The question was at which strain along [1-100] under uniaxial stress the volume per atom of AlGa2P3 (P3m1) reached 20.172 Å³, within 0.030 Å³. It was answered with PBEsol calculations in ABINIT 10.8.3. Runs were available for -2.4, -1.2, 0, +1.2 and +2.4 %, and only for these.

A first run was made at 0 %. It gave 20.285 Å³. It is known that stretching a crystal usually gives it more volume. With the value too high, -1.2 % was chosen next and gave 20.160 Å³. With this the target of 20.172 Å³ was met within the tolerance, and the search stopped. An interpolation between the runs placed exactly 20.172 Å³ near -1.08 %.